The task is to find which of 11 films with (100) faces has a band gap of 2.240 eV, within 0.100 eV. The band gap is computed with HSE06 in the unnamed code, one candidate at a time. The table below lists the mean nearest-neighbour distance of each candidate, taken from earlier calculations.

```
candidate        crystal structure    film  mean nearest-neighbour distance (Å)
Ag3AsS4(100)                Pmn2_1  11.6 Å                               2.3000
Sr2TiO4(100)                I4/mmm   7.7 Å                               2.0671
Zn2GeSnAs4(100)                I-4   5.7 Å                               2.4385
ScHfTaO6(100)               P4_2nm   7.2 Å                               1.9487
Ca2PtO4(100)                  Pbam   5.7 Å                               2.0555
Mg2SbN3(100)                Cmc2_1  10.3 Å                               1.9848
Sn2Te5(100)                   C2/m   5.8 Å                               2.8202
Sr2MgSb2(100)               Cmc2_1   4.7 Å                               2.9474
Mg2AlAgS4(100)               I-42m  11.3 Å                               2.3041
SrO2(100)                     Cmcm  12.9 Å                               1.8064
InAg2BS4(100)                  I-4  13.9 Å                               2.1338
```

We rely on a trend seen earlier for films with (100) faces: where the mean nearest-neighbour distance is larger, the band gap is mostly smaller. This helps decide which candidate comes next.

Run 1: Mg2SbN3(100), giving 2.745 eV.

Too high. We move to a crystal with a larger mean nearest-neighbour distance, namely InAg2BS4(100) (2.1338 Å), which gives 2.306 eV.

This is close enough to the target, and the search among the candidates ends here after two runs.